**Search among crystals that contain platinum by mean nearest-neighbour distance**

A mean nearest-neighbour distance of 2.44 Å, within 0.02 Å, is the target for a search among 13 crystals that contain platinum. Each candidate is calculated in turn with PBE in the unnamed plane-wave code. Known values of mean atomic mass for all candidates are given in the following table.

```
candidate             mean atomic mass (u)
InPt2Sb (P2_1/m)                       157
Al3Pt2 (P6_3/mmc)                       94
Mn2Fe2CoNiPt2 (C2/m)                    91
PtIrSiGe (Pm)                          122
Al2GaPd2Pt (Cmmm)                       89
YCdPt2P (P4/nmm)                       124
PtRu3Si3Ge (Pm)                         82
Hf2CuPt (P4/mmm)                       154
GaPt3 (I4/mcm)                         164
Au2PtIr (P-6m2)                        195
MnNi2Pt (Pmm2)                          92
ZnPt3S4O2 (Amm2)                        81
LaZnPt2 (P4/mmm)                       149
```

For crystals that contain platinum, earlier results indicate that the mean nearest-neighbour distance is mostly larger where the mean atomic mass is higher. Candidates are chosen accordingly.

Calculation of the first candidate, Al3Pt2, yields 2.54 Å. As the last value lies above the target, ZnPt3S4O2, with a lower mean atomic mass of 81 u, follows. It yields 2.22 Å. As the last value lies below the target, MnNi2Pt, with a higher mean atomic mass of 92 u, follows. It yields 2.56 Å. A straight line through the last two results puts the target at a mean atomic mass of about 88 u. Of the remaining candidates, Al2GaPd2Pt comes nearest (89 u) and gives 2.65 Å. The result for Al2GaPd2Pt moved away from the target, against the rule of thumb, so the mean atomic mass is not all that counts. The search is continued. With the result too high, PtRu3Si3Ge is calculated next, as its mean atomic mass of 82 u is lower. The value obtained is 2.45 Å. The target of 2.44 Å is met, so this is the crystal that was looked for.